Adjustment of share of I replaced by Cl to set the volume per atom of Ag5PS4I2 (Amm2)

Target: a volume per atom of 24.3 Å³ for Ag5PS4I2 (Amm2), to within 0.1 Å³. Variable: share of I replaced by Cl. Calculations: r2SCAN, the unnamed code. Calculations are available only at 0, 25, 50, 75 and 100 %.

At 25 %, the calculation yields 23.4 Å³. The result lies below the target. To find out which way the value moves, a run at 75 % is made, giving 22.1 Å³. Wrong direction. Reversing to 0 % yields 24.3 Å³. The deviation from the target 24.3 Å³ is within the tolerance, so the search stops here.